Calculations with LDA in GPAW 26.7.0, made for one candidate at a time, are used to identify which of 13 crystals that contain mercury has a density of states near the Fermi level of 0.38 states/eV per atom, within 0.03 states/eV per atom.

The mean atomic mass is already known for every candidate and is listed below.

| candidate | structure | mean atomic mass (u) |
|---|---|---|
| BaHg2P2 | P-3m1 | 120.1 |
| Sr2Hg | I4/mmm | 125.3 |
| CsHg4As3 | P4/mmm | 145.0 |
| Zr3Hg | Pm-3n | 118.6 |
| HgCdTe2 | P4/mmm | 142.1 |
| LiHg | CsCl type | 103.8 |
| ScHg3C | Pm-3m | 131.7 |
| MgHg2AsP | P3m1 | 106.3 |
| Cd2HgH6 | Immm | 47.9 |
| HgSb3 | Cu3Au type | 141.5 |
| Hg2TeS | R3m | 140.2 |
| BaHgBi | P-6m2 | 182.3 |
| LuHg | CsCl type | 187.8 |

Previous results show a trend within crystals that contain mercury: a higher mean atomic mass mostly goes with a higher density of states near the Fermi level. The search uses this to choose.

The search starts with LuHg, whose density of states near the Fermi level is found to be 0.79 states/eV per atom.

Because the last result is too high, Hg2TeS is chosen next for its lower mean atomic mass, 140.2 u. It yields 0.07 states/eV per atom.

Joining the last two results by a straight line gives a mean atomic mass of roughly 160.7 u for the target. With a mean atomic mass of 145.0 u, CsHg4As3 is the closest of those left, and its result is 0.37 states/eV per atom.

The result matches the target of 0.38 states/eV per atom within the tolerance, so this is the crystal that was looked for.